The aim was to find the strain along [110] under uniaxial stress that brings the density of ZrSO (P4/nmm) to 5.648 g/cm³, within 0.004 g/cm³. I calculated it with PBEsol in SIESTA. I can only run the calculation at the following settings: 0, +1, +2 and +3 %.

The first run, at +3 %, gives 5.623 g/cm³.
The current value is too low. From physics, stretching a crystal usually lowers its density. The next setting is therefore +2 %, and there the value is 5.650 g/cm³.
That result lies close enough to the target of 5.648 g/cm³, and the search stops after two runs.
Interpolated between the runs, the value of exactly 5.648 g/cm³ lies at about +2.07 %.